Aim of this experiment: find the pressure that brings the maximum zone-centre phonon frequency without LO shift of Si (diamond) to 510 cm⁻¹ (tolerance 2 cm⁻¹). Method: PBEsol, as implemented in ABINIT 10.8.3. The runs can only be carried out at the following settings: 0, 1.5, 3, 4.5 and 6 GPa.

The starting point is 4.5 GPa, with a result of 532 cm⁻¹.

That is too high. With one run we cannot tell which way to go, so a second run is made at 3 GPa. It gives 525 cm⁻¹.

A straight line through the two latest points gives about -0.2 GPa. We run the nearest available setting, 0 GPa, and get 509 cm⁻¹.

Since this value is within the tolerance, we stop here, after three runs.